**Progress on finding a wanted change in volume per atom among lanthanum-doped crystals**

Among 12 lanthanum-doped crystals, we look for a change in volume per atom of 3.351 % within 0.300 %, running PET-OMat-S calculations in UPET for one candidate at a time.

The candidates and their distances to the site's neighbours, known from earlier calculations, appear in the table.

```
candidate,crystal structure,defect,mean distance to neighbours (Å)
TiN,rock salt,"La-doped, cell of 54 atoms",2.3437
ThTc2Si2,I4/mmm,"La-doped, +1.6% biaxial strain in the (001) plane, cell of 25 atoms",3.3174
Mg2ZrO4,Imma,"La-doped, cell of 28 atoms",2.3436
BaAuAs,P6_3/mmc,"La-doped, cell of 24 atoms",3.4161
ZrO2,rutile,"La-doped, cell of 24 atoms",2.3541
Sc2Si2O7,Fd-3m,"La-doped, cell of 44 atoms",2.2870
Ac2ZnPb,Heusler,"La-doped, cell of 32 atoms",3.4629
SrPtSi,P2_13,"La-doped, cell of 24 atoms",3.6568
ThB6,Pm-3m,"La-doped, cell of 28 atoms",3.0284
BaH2,Pnma,"La-doped, cell of 24 atoms",2.5221
Ba2ZrTiO6,P4mm,"La-doped, cell of 40 atoms",2.3321
YCo4B,P6/mmm,"La-doped, cell of 36 atoms",3.1617
```

The search relies on earlier results for lanthanum-doped crystals, in which a larger distance to the site's neighbours mostly comes with a smaller change in volume per atom.

The search begins with La-doped BaH2. Its change in volume per atom is -3.369 %. The result is too low, so we move to a crystal with a smaller distance to the site's neighbours: La-doped Sc2Si2O7, with 2.2870 Å. It gives 3.433 %. The result identifies this crystal as the one sought, which completes the search.